**Thickness of a film with (001) faces as a handle on the mean nearest-neighbour distance of FeCo (Imma)**

At which thickness of a film with (001) faces does the mean nearest-neighbour distance of FeCo (Imma) come to 2.4335 Å, within 0.0007 Å? Calculations with MEAM in LAMMPS answer this. For this exercise, the available settings are limited to 4, 7.9, 11.9 and 15.9 Å.

Starting at 11.9 Å, the result is 2.4317 Å. Next, to find out which way to move from a value that is too low, we run at 4 Å: 2.4186 Å. The last step went the wrong way, so the next run is at 15.9 Å, on the other side. It gives 2.4334 Å. That is close enough to 2.4335 Å to lie within the tolerance, so the search stops after three runs.